Question: which of 9 crystals that contain phosphorus has a minimum optical phonon frequency of 61.9 cm⁻¹, within 3.0 cm⁻¹? The minimum optical phonon frequency is calculated with PET-OMAD-S+D3(BJ) in UPET, one candidate at a time.

Candidates and their known mean atomic mass:

| candidate | structure | mean atomic mass (u) |
|---|---|---|
| Al2B2AsP3 | Amm2 | 30.4 |
| Al3AsP2 | Imm2 | 36.3 |
| Al2PN | P3m1 | 24.7 |
| In4GeP2Te | I-42m | 90.2 |
| In5SbP4 | R3m | 82.0 |
| AlInBiP | Pm | 95.4 |
| AlIn2AsP2 | P3m1 | 65.6 |
| Al2AsP | P-4m2 | 40.0 |
| AlGa3B4P4N4 | P-6m2 | 28.7 |

Earlier results for crystals that contain phosphorus show a trend. Those with a higher mean atomic mass mostly have a lower minimum optical phonon frequency. This guides the choice.

For Al2AsP, the first candidate, the calculation gives 102.1 cm⁻¹. Too high. Next comes a crystal with a higher mean atomic mass, In5SbP4 (82.0 u). Result: 18.1 cm⁻¹. Linear estimate from the last two results: a mean atomic mass of about 60.1 u. The nearest remaining candidate is AlIn2AsP2 (65.6 u). Result: 40.4 cm⁻¹. The search ends without a match. The results so far and the search rule place the wanted mean atomic mass between 40.0 u and 65.6 u. No untried candidate has a mean atomic mass in that range. The closest result was that of AlIn2AsP2, at 40.4 cm⁻¹.